Finding the right biaxial strain in the (100) plane for the density of Na3V6N11 (P4bm)

Our aim was to tune the biaxial strain in the (100) plane until the density of Na3V6N11 (P4bm) came within 0.01 g/cm³ of 3.13 g/cm³. All runs were done in the unnamed plane-wave code with PBEsol. The calculations could be done at 0, +1.2, +2.4 and +3.6 % only.

The first run, at 0 %, gives 3.18 g/cm³. Since stretching a crystal usually lowers its density and our value was too high, it made sense to try +2.4 % next. That run gave 3.09 g/cm³.

Following a straight line through the two latest points, the target should be at roughly +1.3 %. At +1.2 %, the closest setting available, we get 3.13 g/cm³. This is close enough to 3.13 g/cm³, and we are done after three runs.